For Hf4Tl3 (P6/mmm), the task is to find the share of Tl replaced by Sn at which the density of states near the Fermi level equals 0.476 states/eV per atom to within 0.020 states/eV per atom. The runs below are PBEsol calculations done in VASP 6.6.1. The runs can only be made at the following settings: 0, 33.3, 66.7 and 100 %.

The first run, at 0 %, gives 0.380 states/eV per atom. The first run used a setting at one end of the range, and its value came out too low. Only settings on one side remain, so the next run uses 33.3 %. It gives 0.438 states/eV per atom.

If we draw a straight line through the last two results, it meets the target at roughly 55 %. We use the closest setting, 66.7 %, and obtain 0.532 states/eV per atom. The search ends without a match. Between 33.3 % and 66.7 % the result passes 0.476 states/eV per atom, yet both values stay outside the tolerance. The best available choice is 33.3 %, which gives 0.438 states/eV per atom. A linear estimate places the target at about 47 %.